The question addressed here is what uniaxial strain along x gives WC (P-6m2) a shortest interatomic distance of 2.166 Å, allowing a deviation of 0.002 Å. It is answered by calculations with PBEsol in the unnamed plane-wave code. Calculations are available only at -3, -2.5, -2, -1.5, -0.5, 0, +0.5, +1, +1.5 and +3 %.

Starting at 0 %, the calculation returns 2.191 Å. The result up to this point is too high. Given that stretching a crystal usually moves its atoms apart, the setting -0.5 % is taken next, and it gives 2.187 Å. According to a straight line through the last two values, the target should be met at roughly -3.12 %. The run at -3 %, the nearest setting available, gives 2.167 Å. As this lies within the tolerance around the target value, 2.166 Å, the search stops here after three runs.

The table below lists each run described above, in the sequence in which it was performed.

| strain (%) | shortest distance (Å) |
|---|---|
| 0 | 2.191 |
| -0.5 | 2.187 |
| -3 | 2.167 |